This search looks among 11 crystals that contain oxygen for a minimum direct gap of 8.185 eV within 0.200 eV. Candidates are taken one by one, and each is calculated with PBE0@PBE in GPAW. The crystal structures used here had been relaxed beforehand with r2SCAN+D3(BJ).

The mean atomic mass of each candidate is already known and is listed below.

| candidate | mean atomic mass (u) |
|---|---|
| AgNO2 (Imm2) | 38.5 |
| AlHO2 (Cmc2_1) | 15.0 |
| Hg2SO4 (P2/c) | 71.0 |
| Ge2H2O3 (R-3) | 27.9 |
| TeH2O4 (P2_12_12_1) | 27.7 |
| H2SeO3 (P1) | 21.5 |
| In2Ge4O11 (P-1) | 40.9 |
| Al2Ge4O11 (P-1) | 30.6 |
| ZnSn2O3 (Cmm2) | 58.5 |
| GeSnO3 (C2/m) | 47.9 |
| Si2H2O3 (R-3) | 15.2 |

The choice is guided by earlier results for crystals that contain oxygen, in which a higher mean atomic mass mostly goes with a smaller minimum direct gap.

1. We start with GeSnO3, which gives 2.319 eV.
2. The value is too low. AlHO2, whose mean atomic mass is lower at 15.0 u, comes next and gives 8.174 eV.

With this result inside the tolerance, the search stops here, after two runs.